## Searching among crystals that contain germanium for a target minimum optical phonon frequency

I searched 12 crystals that contain germanium for one with a minimum optical phonon frequency of 60.1 cm⁻¹, allowing 8.0 cm⁻¹ either way. The minimum optical phonon frequency of each candidate came from a separate PET-MAD-S 1.6+D3(BJ) calculation in UPET 0.3.1.

From earlier calculations, the bulk modulus of each candidate is already known:

```
candidate,structure,bulk modulus (GPa)
InGeTe3,R-3,26.64
HfSi4GeN8,F-43m,260.16
Si3Ge3N8,R-3m,275.31
ZnGeBr6,R3,18.93
Ru4Ge3C,R3,189.72
HfPtGe,half-Heusler,163.30
SiGe5N8,F-43m,262.84
HfGeSeS3,P3m1,36.18
MgGeN2,R-3m,216.02
GeSnBi4Se8,Cm,34.48
MgGeN2,P3m1,140.11
BaScGeH,P-6m2,50.24
```

Among crystals that contain germanium, a higher bulk modulus has mostly gone with a higher minimum optical phonon frequency in earlier results. I used that to guide the choice. I started with HfPtGe, which gives 170.8 cm⁻¹. The result is above the target. I therefore moved to a crystal with a lower bulk modulus, namely ZnGeBr6 (18.93 GPa), which gives 63.5 cm⁻¹. This is close enough to the target of 60.1 cm⁻¹, so the search ends here, after two runs.